# Search among crystals of space group Imm2 that contain carbon for a given mean nearest-neighbour distance

The task is to find which of 11 crystals of space group Imm2 that contain carbon has a mean nearest-neighbour distance of 2.210 Å, within 0.010 Å. Single-candidate runs with PBEsol in VASP are used. The mean atomic mass of each candidate is already known:

| candidate | mean atomic mass (u) |
|---|---|
| TiRuMo2C2 | 61 |
| Ta2SeC | 113 |
| Ta5NbC3N3 | 90 |
| Si3GeC2 | 30 |
| Ge2SnPb2C | 115 |
| Ta3WMoC5 | 88 |
| SnPb2C3 | 95 |
| Si5GeC4 | 26 |
| SiGeC | 38 |
| Hf2SiC | 99 |
| TaNbVC3 | 60 |

The selection uses a trend seen in earlier results for crystals of space group Imm2 that contain carbon: a higher mean atomic mass mostly comes with a larger mean nearest-neighbour distance.

Hf2SiC is taken first. Result: 2.232 Å. Since the result exceeds the target, the search turns to SnPb2C3, whose mean atomic mass is lower, at 95 u. Its result is 2.211 Å. This is within the tolerance of the target, so this crystal is the one sought.